# Screening crystals that contain oxygen for a target electronic permittivity

The task is to identify, among 16 crystals that contain oxygen, a crystal whose electronic permittivity equals 3.6 within 0.1. Calculations are performed with r2SCAN in the unnamed plane-wave code for one candidate at a time.

The starting point is the band gap of the candidates, taken from earlier calculations and given in the following table.

<table>
<tr><th>candidate</th><th>band gap (eV)</th></tr>
<tr><td>Hf3SiO8 (Immm)</td><td>3.3</td></tr>
<tr><td>K2TaNbO6 (Fm-3m)</td><td>2.2</td></tr>
<tr><td>CaAlNO (Pmc2_1)</td><td>2.3</td></tr>
<tr><td>ScGaO3 (R3c)</td><td>4.7</td></tr>
<tr><td>Hf2SiGeO8 (I-4m2)</td><td>5.7</td></tr>
<tr><td>In2Ge2O7 (C2/m)</td><td>2.7</td></tr>
<tr><td>CaMgSn2O6 (R3)</td><td>3.5</td></tr>
<tr><td>InHO2 (Pmn2_1)</td><td>2.5</td></tr>
<tr><td>MgZn4S3O2 (Imm2)</td><td>1.3</td></tr>
<tr><td>RbBrO3 (R3m)</td><td>4.4</td></tr>
<tr><td>Na2MoO4 (spinel)</td><td>4.9</td></tr>
<tr><td>Ti3SnO8 (Immm)</td><td>2.2</td></tr>
<tr><td>ZrGeO4 (I4_1/a)</td><td>4.6</td></tr>
<tr><td>KNaNb2O6 (R3m)</td><td>2.8</td></tr>
<tr><td>CaSb2O6 (P-31m)</td><td>3.7</td></tr>
<tr><td>SiO2 (Pbca)</td><td>6.9</td></tr>
</table>

For crystals that contain oxygen, earlier results indicate that a larger band gap mostly comes with a lower electronic permittivity, so the next candidate is picked accordingly.

1. The calculation for Na2MoO4, the first candidate, yields 2.8.
2. Because the last result is too low, we move to CaSb2O6, whose band gap of 3.7 eV is smaller. The calculation yields 3.4.
3. The straight line through the last two results hits the target near 3.3 eV in band gap. Of the crystals left, Hf3SiO8 is nearest, with 3.3 eV. It comes out at 4.3.
4. By a straight line through the last two results, the target lies near a band gap of 3.6 eV. CaMgSn2O6 comes closest among the rest (3.5 eV) and gives 3.6.

This lies within the tolerance around the target of 3.6, so this crystal is the one sought, found after four runs.